The question is this. At what strain along [0001] under uniaxial stress does the minimum direct gap of Sc3BiO6 (R3) reach 2.867 eV, within 0.004 eV? We answer it with PBEsol calculations in SIESTA. Runs are only possible at 0, +0.5, +1 and +1.5 %.

Run one, at +1 %, returns 2.928 eV.

The result lies above the target, and one run gives no direction. So we also run at 0 %, which gives 2.868 eV. That is close enough to 2.867 eV. The search stops after two runs.